Which of 11 crystals that contain palladium has a formation energy of 0.13 eV/atom, within 0.02 eV/atom? We calculate the formation energy with PBE in VASP, one candidate at a time.

Previous calculations provide the volume per atom of all candidates, and the following table summarizes them.

\begin{tabular}{lrr}
\hline
candidate & structure & volume per atom (Å³) \\
\hline
Mn2Ni3Pd3N2 & P4mm & 12.66 \\
MnFeNiPd & Pmmm & 13.14 \\
Rb2Pd3Se4 & Fddd & 28.68 \\
Mn2Ni6Pd3Pt & Pmm2 & 12.94 \\
LiMgHgPd & F-43m & 17.32 \\
Pr3Ni4PdSi & Imma & 18.54 \\
AuPdSn8 & C222 & 25.63 \\
PdRuSi2 & P4/mmm & 13.50 \\
Pd4BiAs2PBr4 & P1 & 24.07 \\
Zn3CoPd & P4/mmm & 13.46 \\
Co2PdSi6 & P-3m1 & 13.89 \\
\hline
\end{tabular}

The choice of the next candidate follows a trend seen in earlier results for crystals that contain palladium: a larger volume per atom mostly comes with a lower formation energy.

A first calculation, for MnFeNiPd, returns -0.01 eV/atom. Since the result falls short of the target, the next candidate has a smaller volume per atom. We take Mn2Ni3Pd3N2 (12.66 Å³) and find 0.13 eV/atom. After two runs, Mn2Ni3Pd3N2 yields 0.13 eV/atom and so meets the target.